The strain along [11-20] under uniaxial stress that gives TiVN2 (R-3m) a chosen density

Calculations with PBEsol, run in VASP, were used to find the strain along [11-20] under uniaxial stress that brings the density of TiVN2 (R-3m) to 5.97 g/cm³, allowing a deviation of 0.01 g/cm³. For this question the available runs cover -2.4, -1.2, 0, +1.2 and +2.4 % only.

The search begins at 0 %, where the result is 5.94 g/cm³.

Given that stretching a crystal usually lowers its density, a result that is too low calls for a move toward -1.2 %. The run there gives 5.97 g/cm³.

This meets the target of 5.97 g/cm³ within the tolerance, and the search is complete.